The task was to find the biaxial strain in its plane that brought the mean nearest-neighbour distance of LaLuTe6 (single layer) to 3.122 Å, within 0.004 Å. Calculations were done with PET-OMAD-S in UPET. Runs were possible only at -2.4, -1.2, 0, +1.2 and +2.4 %.

The search began at 0 %, with a result of 3.108 Å. Because stretching a crystal usually moves its atoms apart, and the value so far was too low, we moved to +1.2 %. It gave 3.129 Å. Between the neighbouring settings 0 % and +1.2 % the result passed the target of 3.122 Å, but both values were outside the tolerance. We therefore recorded +1.2 %, whose value of 3.129 Å was closest, and noted that a straight line between the two results reached the target at about +0.8 %.